The task is to find, among 11 crystals of space group Imm2 that contain selenium, one with a formation energy within 0.03 eV/atom of −0.21 eV/atom. Each candidate requires a separate r2SCAN calculation in the unnamed plane-wave code.

Earlier calculations give the following values of volume per atom for the candidates.

| candidate | volume per atom (Å³) |
|---|---|
| ScGa2InSe6 | 25.187 |
| Cd3TeSeS | 29.613 |
| Hg3TeSeS | 30.217 |
| GeBi2Te3Se | 33.500 |
| GeBi2Te2Se2 | 32.067 |
| Cu2GeSe3 | 21.570 |
| Zn4CdTeSe4 | 24.977 |
| Cd5Hg2Te6Se | 34.331 |
| Cd4HgSe5 | 28.983 |
| Zn5TeSe3S | 23.168 |
| Hg3Te2Se | 33.435 |

The choice is guided by earlier results for crystals of space group Imm2 that contain selenium, in which a larger volume per atom was mostly accompanied by a higher formation energy.

1. Run 1: Zn5TeSe3S, −0.79 eV/atom.
2. The result falls short of the target. The next candidate has a larger volume per atom: GeBi2Te2Se2 (32.067 Å³), giving −0.16 eV/atom.
3. From a straight line through the two latest results, the volume per atom sought is about 31.361 Å³, so Hg3TeSeS, whose volume per atom of 30.217 Å³ is nearest among those remaining, is calculated next. It gives −0.21 eV/atom.

Hg3TeSeS meets the target with −0.21 eV/atom.